The question is which of 10 crystals that contain sulfur has a shear modulus of 8.7 GPa, within 0.4 GPa. The shear modulus is calculated with PBE in VASP, one candidate at a time.

The volume per atom of each candidate, known from earlier calculations, is listed below.

```
candidate	structure	volume per atom (Å³)
ZnHgS2	R3m	23.42
Mg3Cd3Te2SeS3	P31m	28.62
NaBiSeS	R3m	25.98
ZnBeS2	P3m1	17.29
Si2TeS3	C2	26.50
BaCa3S	Pm-3m	39.09
MgCd2HgS4	Amm2	25.51
CdZnS2	P-4m2	22.98
Cd3SeS2	P3m1	27.29
Si2Se3S	C2	26.39
```

For crystals that contain sulfur, earlier results show that a larger volume per atom mostly goes with a lower shear modulus, and this guides the choice. The first candidate is ZnBeS2, with a shear modulus of 43.1 GPa. Too high. Moving to a larger volume per atom, the next candidate is BaCa3S (39.09 Å³), which gives 8.5 GPa. This crystal matches the target, and the search ends here.